Problem: at which thickness of a film with (001) faces does the minimum direct gap of Mg2ZnO3 (Immm) reach 0.42 eV, to within 0.05 eV? This is answered by calculations with PBE in GPAW 26.7.0. Restrict the search to 4.5, 9.1, 13.6 and 18.1 Å, since these are the only settings at which runs can be carried out.

The first run, at 18.1 Å, gives 1.49 eV.
The first run, at the outermost setting, gave a value that is too high. With that, the search can only move in one direction. Next comes 13.6 Å, with a result of 1.44 eV.
Continuing in the same direction, at 4.5 Å the result is 0.42 eV.
That lies within the tolerance, and the search is complete after three runs.